Thickness of a hydrogen-capped film with (110) faces needed for a given band gap in SnC (zinc blende)

The question here is at which thickness of a hydrogen-capped film with (110) faces the band gap of SnC (zinc blende) reaches 2.130 eV, within 0.060 eV. It is answered with PBEsol calculations in GPAW. Calculations for this entry are available only at 3.6, 5.3, 7.1 and 8.9 Å.

The opening run is made at 8.9 Å and comes out at 1.757 eV.

The opening run sat at the end of the available range and fell short of the target. Only one direction is left to try, so 7.1 Å follows, with a result of 2.158 eV. This meets the target of 2.130 eV within the tolerance, and the search is complete.